**Minimum direct gap of AlAs (zinc blende) as a function of thickness of a film with (110) faces**

Goal: find the thickness of a film with (110) faces at which the minimum direct gap of AlAs (zinc blende) reaches 1.57 eV, within 0.04 eV. Calculations with r2SCAN in VASP 6.6.1 are used to answer this. We can run at 6, 10, 14.1 and 18.1 Å, with nothing in between.

First run at 14.1 Å: 1.71 eV.

That is too high, and one run does not show which way to move, so a second run goes at 6 Å. It gives 0.84 eV.

With the target between the results at 6 Å and 14.1 Å, a point in between, 10 Å, comes next, yielding 1.60 eV.

This meets the tolerance. Search finished.